We search 8 crystals with the Heusler structure that contain mercury for a density of states near the Fermi level of 1.85 states/eV per atom, within 0.06 states/eV per atom, running PBE in GPAW 26.7.0 on a single candidate at each step.

Earlier calculations provide the following values of the volume per atom for the candidates.

```
candidate  volume per atom (Å³)
AgAuHg2                    20.3
LiMg2Hg                    19.6
CuHg2Sn                    22.4
Mn2CdHg                    17.7
CdCo2Hg                    15.5
ZrCu2Hg                    16.5
CdFe2Hg                    16.6
Li2MgHg                    18.2
```

For crystals with the Heusler structure that contain mercury, earlier results indicate that the volume per atom and the density of states near the Fermi level mostly move in opposite directions. The search therefore picks candidates by their volume per atom. A calculation on Mn2CdHg opens the search and returns 0.57 states/eV per atom. This is too low, so the next candidate has a smaller volume per atom: CdCo2Hg, at 15.5 Å³. It gives 1.88 states/eV per atom. This crystal matches the target of 1.85 states/eV per atom, so no further candidate is needed.